The task is to find, among 17 crystals that contain cadmium, one with a minimum direct gap of 3.6 eV, to within 0.2 eV. Each candidate is calculated separately with G0W0@PBEsol in VASP. Before these calculations, the structures had been relaxed with another method, PBEsol.

The table below lists each candidate with its mean atomic mass, which is known in advance.

\begin{tabular}{lrr}
\hline
candidate & structure & mean atomic mass (u) \\
\hline
BeCd3Se2S2 & P3m1 & 71 \\
Be3CdSe3S & R3m & 51 \\
ZnCd2F6 & P-3m1 & 45 \\
Cd2TeSe & P-4m2 & 108 \\
Zn3CdF8 & C2/m & 38 \\
CdF2 & fluorite & 50 \\
Mg3CdS4 & P-43m & 39 \\
CdZnS2 & P-4m2 & 60 \\
MgZnCdSe3 & P3m1 & 73 \\
CdCN2 & R-3m & 38 \\
Cd2As2O7 & C2/m & 44 \\
Zn3CdS4 & P3m1 & 55 \\
MgCdHgTe3 & P3m1 & 120 \\
ZnCdSe2 & P-4m2 & 84 \\
SrCdF4 & R-3m & 46 \\
K2CdH4 & I4/mmm & 28 \\
Li2CdGeO4 & C2/m & 33 \\
\hline
\end{tabular}

For crystals that contain cadmium, previous results suggest a simple guide: where the mean atomic mass is higher, the minimum direct gap is mostly smaller. The candidates are picked with this in mind. The first candidate is Zn3CdF8, with a minimum direct gap of 6.5 eV. Because this is too high, we try MgZnCdSe3, which has a higher mean atomic mass (73 u), and obtain 1.8 eV. A straight line through the last two results puts the target at a mean atomic mass of about 60 u. Of the candidates left, CdZnS2 comes nearest (60 u), and it gives 2.4 eV. Because this is too low, we try Cd2As2O7, which has a lower mean atomic mass (44 u), and obtain 3.9 eV. A linear estimate through the last two results gives a mean atomic mass of about 47 u. Next is SrCdF4, with 46 u, the closest among the remaining candidates. The result is 7.5 eV. The rule of thumb fails for SrCdF4, whose result lies further from the target. Something besides the mean atomic mass plays a part, and the search continues. Since the result lies above the target, we turn to a crystal with a higher mean atomic mass. This is Be3CdSe3S, at 51 u, and it gives 3.6 eV. This crystal is the one that was looked for, so the search ends here.